The task is to find, among 11 crystals of three elements, one with a minimum direct gap of 2.273 eV, give or take 0.080 eV. Candidates are calculated one by one with r2SCAN+D4 in the unnamed plane-wave code. The crystal structures had already been relaxed with PBE+D3(BJ) before these calculations were made.

For every candidate, the mean atomic mass is known in advance:

| candidate | mean atomic mass (u) |
|---|---|
| Bi4Sb2Te9 (Cm) | 148.52 |
| GaIn3Se4 (P3m1) | 91.26 |
| Bi4Te3S3 (C2/m) | 131.49 |
| NaInBr4 (P3m1) | 76.24 |
| Ga8Se7S (Cm) | 71.42 |
| GaInSe2 (Pm) | 85.62 |
| Al6Se5S (Cm) | 49.07 |
| CaMgCl4 (C2/m) | 34.36 |
| Ga6Se5S (Cm) | 70.44 |
| In2TeSe (Cm) | 109.05 |
| In6Se5S (Cm) | 92.99 |

Earlier results for crystals of three elements show that those with a higher mean atomic mass mostly have a smaller minimum direct gap, which helps to guide the choice.

We start with In6Se5S, which gives 0.786 eV.

Since the value is below the target, a crystal with a lower mean atomic mass comes next. Ga6Se5S, whose mean atomic mass is 70.44 u, yields 1.410 eV.

From the last two results, the linear estimate is a mean atomic mass of about 39.25 u. CaMgCl4 comes nearest among those not yet tried, with 34.36 u, and gives 5.768 eV.

Since the value is above the target, a crystal with a higher mean atomic mass comes next. Al6Se5S, whose mean atomic mass is 49.07 u, yields 1.876 eV.

The search ends here without a match. Judging by the results so far and the rule that steered the search, the crystal we are after should have a mean atomic mass between 34.36 u and 49.07 u, yet none of the candidates still untried falls in that window. The nearest result came from Al6Se5S, at 1.876 eV.